**A search over the shear strain between [1-100] and [11-20] for the minimum direct gap of Zn2TeS (P3m1)**

The aim of this search is to find the shear strain between [1-100] and [11-20] at which the minimum direct gap of Zn2TeS (P3m1) reaches 0.275 eV, within 0.006 eV. The question is answered with LDA calculations in SIESTA 5.4.2. Runs can be carried out only at 0, +1.12, +2.25 and +3.38 %, so the answer has to be found among these settings.

The search begins at 0 %, where the result is 0.401 eV. The search began at one of the two extreme settings, and the value obtained there was too high. This leaves only the settings on a single side as options, and +2.25 % was run next. It gave 0.322 eV. By a linear estimate from the two most recent runs, the target lies at about +3.6 %. The calculation at the nearest available setting, +3.38 %, gives 0.279 eV. With this result the target of 0.275 eV is met within the tolerance, and the search ends.

The following table gathers the runs described above and gives them in the order in which they were done.

```
strain (%)  minimum direct gap (eV)
0                             0.401
2.25                          0.322
3.38                          0.279
```